The aim of this series of runs is to find the biaxial strain in the (001) plane at which the band gap of AlB2PN2 (I-4m2) reaches 0.92 eV, within 0.01 eV. Each run is a PBEsol calculation in VASP 6.6.1. The settings available for runs are -2.4, -1.2, 0, +1.2 and +2.4 %, and each run uses exactly one of them.

The search begins at 0 %, where the result is 0.84 eV.

This is too low, and a single run does not show which way to move, so a second run is made at +2.4 %, which gives 0.92 eV. As this lies within the tolerance of the target, the search ended at this point.